Goal: a density of 18.653 g/cm³ for Au (fcc), within 0.060 g/cm³, by choosing the pressure. Method: vdW-DF-cx, run in SIESTA. Only the settings 0, 3, 6 and 12 GPa are open to us.

We begin at 3 GPa. The result is 19.008 g/cm³.

So far the value is too high. We know that pressure raises the density. The search therefore moves to 0 GPa. The result is 18.670 g/cm³.

The target is reached at 0 GPa, with 18.670 g/cm³. This took two runs.